Search for a prescribed Debye temperature among crystals that contain nitrogen

Using UPET 0.3.1 with PET-OMAD-S+D3(BJ), we screen 12 crystals that contain nitrogen one by one for a Debye temperature of 926.9 K within 20.0 K. Previously calculated volumes per atom of the candidates are given below.

| candidate | volume per atom (Å³) |
|---|---|
| Sc4AlInN6 (C2/m) | 10.7 |
| Sc2AlGaN4 (Cm) | 9.9 |
| B2AsN (P-4m2) | 9.3 |
| ScAl3In4N8 (Pm) | 13.1 |
| Al2Ga4PN5 (C2) | 12.2 |
| Sc2AlGa2N5 (R3m) | 9.7 |
| Ga5In3N8 (P3m1) | 12.7 |
| Sc2Al3GaN6 (P3m1) | 9.2 |
| AlGaIn4N6 (P3m1) | 13.7 |
| Al4Ga3As6N (R3m) | 20.3 |
| ScAl4GaN6 (Cm) | 11.0 |
| AlGa3InN5 (Cm) | 10.2 |

Among crystals that contain nitrogen, a larger volume per atom has mostly gone with a lower Debye temperature in earlier results, and this guides the search. First, Sc2AlGaN4 is calculated: 825.9 K. To raise the result, the next candidate has a smaller volume per atom: Sc2Al3GaN6 at 9.2 Å³, yielding 917.5 K. This crystal meets the target of 926.9 K, ending the search after two runs.